The question here is at which biaxial strain in the (0001) plane the minimum direct gap of SiO2 (P3_221) reaches 6.244 eV, within 0.007 eV. We answer it with LDA calculations in Quantum ESPRESSO. The available settings for this search are -1.6, -0.8, 0, +0.8 and +1.6 %, so the answer has to be taken from these alone.

We begin at +1.6 %, which yields 6.158 eV.

The starting setting was at one end of the range, and the value it produced is too low. This leaves only settings on one side to try. We therefore continue with 0 %, which yields 6.245 eV.

This lies within the tolerance, which completes the search.